The question here is which pressure gives LiSiBO4 (I-4) a mean nearest-neighbour distance of 1.569 Å, within 0.003 Å. It is answered by a series of PBEsol calculations in VASP. Calculations are available only at the settings 0, 5, 10 and 15 GPa.

At 0 GPa, the first calculation yields 1.575 Å. At this stage the value was too high. It is known that pressure usually brings the atoms closer together. The search therefore turned to 10 GPa, and the result was 1.548 Å. With the target between the values found at 0 GPa and 10 GPa, the next setting is 5 GPa, between these two. The result is 1.560 Å. No available setting meets the tolerance. The settings 0 GPa and 5 GPa are neighbours, and the target of 1.569 Å lies between their results, but neither result is close enough. The closer of the two is 0 GPa, with 1.575 Å. A straight line between the two results reaches the target at about 2.0 GPa.